For InSe (R3m), we need the share of Se replaced by S at which its density comes to 5.144 g/cm³ within 0.040 g/cm³. We find it with r2SCAN+rVV10 runs in the unnamed plane-wave code. The available settings are 0, 25, 50, 75 and 100 %, and runs are limited to these.

We start at 25 % and obtain 5.275 g/cm³. The value is above the target. With only one point, the direction is unclear, so we try 75 % and get 4.859 g/cm³.

The linear estimate from the last two runs is about 41 %. At 50 %, the nearest setting available, the result is 5.070 g/cm³. Since 5.144 g/cm³ falls between the results for the neighbouring settings 25 % and 50 %, and neither is within the tolerance, the search stops here. The nearer result is that of 50 %, 5.070 g/cm³. A straight line between the two reaches the target at roughly 41 %.